This search goes through 14 crystals that contain titanium, calculating the density of each in turn with optB86b-vdW in VASP, until one reaches 8.166 g/cm³ within 0.200 g/cm³. Already known for every candidate is its mean atomic mass, given here.

```
candidate  structure  mean atomic mass (u)
TiCdSO2       P4/mmm                  44.9
ZrTiSi2         P2/m                  48.8
ZrTiSn2S8       C2/m                  52.7
Sr2TiSnO6       Pmm2                  43.8
TiCu7          Fm-3m                  61.6
TiAl3         I4/mmm                  32.2
TiTaNbAl5     P4/mmm                  57.1
ZrHfTi2N4       Pmm2                  52.7
Zr3TiS8         R-3m                  48.2
ZrTiO4         P-4m2                  33.8
Ca2TiSnO6       Pmm2                  34.3
TiTaSi4         F222                  56.9
TiO2        P4_2/mnm                  26.6
TiSn3S8         R-3m                  55.0
```

Earlier results for crystals that contain titanium show that those with a higher mean atomic mass mostly have a higher density. This guides the choice. For TiAl3, the first candidate, the density is 3.414 g/cm³. Below target, so the search moves to a higher mean atomic mass: TiCu7 at 61.6 u gives 8.264 g/cm³. The search ends here, after two runs: this crystal meets the target, 8.166 g/cm³.